Searching crystals that contain zirconium for a target band gap

The aim is to find, among 11 crystals that contain zirconium, a crystal whose band gap comes to 2.7 eV within 0.1 eV. The band gap of one candidate at a time is calculated with PBEsol in VASP. The table below shows the mean nearest-neighbour distance of every candidate, as known from earlier calculations.

| candidate | structure | mean nearest-neighbour distance (Å) |
|---|---|---|
| ZrSnPb2Se6 | Cm | 2.596 |
| Ca2ZrSnO6 | Amm2 | 2.093 |
| KZr2BiO6 | I-42m | 2.191 |
| Zr2HfMoN4 | C2/m | 2.200 |
| ZrHf2MoO8 | P-42m | 2.050 |
| ZrHfTi2O8 | P2_1 | 1.952 |
| Sr2ZrTiO6 | P4/mbm | 2.113 |
| SrCaZrPtO6 | Pmmm | 2.152 |
| YZr2 | R-3m | 3.151 |
| Zr2SnPb3O9 | Cm | 2.112 |
| Ba2ZrHf2TiPb2O12 | Fmmm | 2.194 |

Earlier results for crystals that contain zirconium show that those with a larger mean nearest-neighbour distance mostly have a smaller band gap, and this guided the choice of candidates.

1. Calculating SrCaZrPtO6 first yields a band gap of 0.0 eV.
2. The value falls short, so ZrHfTi2O8 is calculated next, as its mean nearest-neighbour distance of 1.952 Å is smaller. This gives 2.7 eV.

This crystal is the one that was looked for, and the search stopped here.